The minimum direct gap of SiO2 (Cc) as a function of pressure

At which pressure does the minimum direct gap of SiO2 (Cc) come to 7.978 eV, within 0.030 eV? I answered this with HSE06@PBE calculations in GPAW 26.7.0. Before these calculations, the crystal structures were relaxed with r2SCAN. The available settings are 0, 3, 6 and 9 GPa. No runs are possible between or beyond these values.

At 0 GPa, the first run gave 7.532 eV. My first run used a setting at one end of the available range, and its value was already too low. That left only the settings on one side, so I ran 6 GPa next, which gave 7.969 eV. Since this lies within the tolerance, no further runs were needed. The search took two runs in total.